At which biaxial strain in the (0001) plane does the density of Mg2SiGeO6 (R3) reach 4.130 g/cm³, within 0.010 g/cm³? This question is answered by calculations with rigid-ion Morse in LAMMPS. Runs are available at -2, -1, 0, +1 and +2 % and at no other settings.

We begin at 0 % and obtain 4.252 g/cm³. The value obtained so far is too high. Since stretching a crystal usually lowers its density, the next run uses +1 %, which gives 4.190 g/cm³. A linear estimate from the last two runs places the target near +2.0 %. We therefore run at +2 %, the closest setting available, and obtain 4.129 g/cm³. With this value the target of 4.130 g/cm³ is met within the tolerance, and the search is finished.